### Locating the biaxial strain in the (111) plane at which InAg3 (Cu3Au type) reaches a target Fermi velocity

Target: a Fermi velocity of 11.917 ×10⁵ m/s for InAg3 (Cu3Au type), within 0.007 ×10⁵ m/s. Variable: biaxial strain in the (111) plane. Method: PBE in SIESTA. The available settings are limited to -0.8, 0, +0.8 and +1.6 %.

The search begins at 0 %, with a result of 11.962 ×10⁵ m/s. Above target, direction not yet known. A second run at +0.8 % yields 11.916 ×10⁵ m/s. The result lies within tolerance. Total: two runs.